Which of 10 crystals of four elements reaches a band gap of 4.74 eV, within 0.10 eV? We compute candidates one by one using mBJ in VASP 6.6.1. The structures come from an earlier relaxation with PBE, a different method from the one used here. Known beforehand for all candidates, the mean atomic mass is:

```
candidate	structure	mean atomic mass (u)
Li2SbOF5	P3_1	27
SrHf2PbO6	Pmm2	75
TaAlSn2O6	P4/mmm	54
SiGeSn2O8	I-4	39
K3CO3F	R-3c	25
ZrHf2SiO8	Amm2	50
Zr2TiSiO8	Cmm2	32
BaSrZr2O6	I-42m	50
SrSnB2O6	R-3	32
ScGaSi2O7	C2	26
```

The choice follows a trend from earlier results: in crystals of four elements, the mean atomic mass and band gap mostly move in opposite directions, so a higher mean atomic mass points to a smaller band gap.

1. The calculation for SrHf2PbO6, our first pick, gives 4.39 eV.
2. The result lies below the target. Next is ZrHf2SiO8, whose mean atomic mass is lower (50 u), and it yields 4.70 eV.

ZrHf2SiO8 meets the target with 4.70 eV. The search ends after two runs.